## Search among films that contain germanium for a prescribed ionisation energy

Target: an ionisation energy of 9.424 eV within 0.200 eV, among 10 films that contain germanium. Each candidate was calculated individually with HSE06@PBE using GPAW. The calculations used crystal structures that had been relaxed with PBE.

Values of the band gap from earlier calculations are collected below for all candidates.

| candidate | crystal structure | film | band gap (eV) |
|---|---|---|---|
| ZnGeO3(11-20) | R3c | 10.2 Å | 2.7 |
| BaGeF6(11-20) | R-3m | 7.5 Å | 8.1 |
| GeC(10-10) | wurtzite | 14.1 Å, H-capped | 3.4 |
| RbKGeF6(11-20) | P3m1 | 8.8 Å | 7.5 |
| GeSnSe2(11-20) | R3m | 8.2 Å | 1.3 |
| ZrGeO4(001) | I4_1/a | 8.0 Å | 5.5 |
| Ge2SnTe2Se(010) | Cm | 8.5 Å | 1.2 |
| GeSe2(110) | I-42d | 8.6 Å | 2.4 |
| SrMoGeO6(11-20) | P312 | 10.3 Å | 4.1 |
| SiGeN2O(010) | Cc | 5.7 Å | 3.3 |

Among films that contain germanium, a larger band gap has mostly gone with a higher ionisation energy in earlier results, and the selection was made accordingly.

The calculation for SrMoGeO6(11-20), taken first, yields 8.420 eV.

Too low. Moving to a larger band gap, the next candidate is ZrGeO4(001) (5.5 eV), which yields 8.810 eV.

Linear estimate: a band gap of about 7.7 eV. Nearest remaining candidate: RbKGeF6(11-20), with 7.5 eV. Result: 9.836 eV.

The search ended without a match. From the results obtained and the selection rule, the target crystal is expected to have a band gap between 5.5 eV and 7.5 eV, but none of the untried candidates falls in this interval. The closest value was obtained for RbKGeF6(11-20), at 9.836 eV.